Search over pressure for a chosen lattice parameter a of Nb4Pd3P8 (P-4m2)

A lattice parameter a of 3.564 Å, within 0.003 Å, is targeted for Nb4Pd3P8 (P-4m2) by varying the pressure. All runs were made in SevenNet 0.13.0 with SevenNet-0. Calculations can be carried out at 0, 3, 6, 9 and 12 GPa only.

A first calculation was made at 0 GPa, giving 3.611 Å. The value so far is too high. Since pressure usually shortens the lattice parameters, the next run uses 3 GPa, which gives 3.593 Å. A linear estimate from the last two runs puts the target at about 7.8 GPa. The closest setting available, 9 GPa, was used and gives 3.562 Å. With this, the tolerance is satisfied and the search was stopped.